Target: a band gap of 1.057 eV for AlP (wurtzite), within 0.040 eV. Setting: biaxial strain in the (11-20) plane. Method: WC in SIESTA. Calculations are available only at -3.6, -2.4, -1.2 and 0 %.

We start at 0 %. This gives 1.836 eV. The search began at an end of the available settings. That result exceeds the target. The next candidate is -1.2 %, on the only side left. It yields 1.587 eV. A straight line through the last two points meets the target near -3.8 %. We take -3.6 %, the nearest setting, which gives 1.056 eV. The target is reached within the tolerance. In total, three runs were made.

Below, the runs appear in the order in which they were carried out.

```json
[
  {"strain (%)": 0, "band gap (eV)": 1.836},
  {"strain (%)": -1.2, "band gap (eV)": 1.587},
  {"strain (%)": -3.6, "band gap (eV)": 1.056}
]
```